For Zr5C2N3 (R-3m), I searched for the biaxial strain in the (0001) plane that gives a strain normal to the plane of -1.29 % within 0.20 %, using PET-OMAD-S in UPET. There are no runs outside -3, -1.5, +1.5 and +3 %, so intermediate settings cannot be checked.

First run, at +3 %: -2.26 %.

Current result: too low. A crystal that is stretched in a plane usually gets thinner across it, so the correction points one way, and +1.5 % is the next run. It gives -1.15 %. This meets the target within the tolerance. Total: two runs.